I wanted to find the strain along [001] under uniaxial stress at which SiC (zinc blende) has a volume per atom of 10.334 Å³, give or take 0.010 Å³, and used PBEsol in VASP to get there. I can only run the calculations at -1, 0, +1 and +2 %, so the answer has to come from one of those settings.

First I tried 0 %. That gives 10.354 Å³. The result so far is too high, and stretching a crystal usually gives it more volume. That points to −1 %, and the run there gave 10.305 Å³. I ended up bracketing 10.334 Å³ between −1 % and 0 %. These are adjacent settings and neither gets within the tolerance. Of the two, 0 % comes closest at 10.354 Å³, and linear interpolation puts the target at about −0.4 %.